Search over biaxial strain in the (100) plane for WMoSe4 (Pmma). Goal: minimum direct gap 1.17 eV ± 0.01 eV. Each run uses PBE+D3(BJ) in VASP. Runs are available only at -2, -1, 0, +1 and +2 %.

The search begins at 0 %, with a result of 1.06 eV. Too low. With one run the direction is unknown, so a second run is made at -2 %: 0.92 eV.

By a linear estimate the target lies at about +1.6 %. The next run is at the nearest available setting, +2 %: 1.17 eV. This meets the target. Result: +2 %, 1.17 eV, after three runs.

Complete run log, in sequence:

```
strain (%)  minimum direct gap (eV)
0                              1.06
-2                             0.92
2                              1.17
```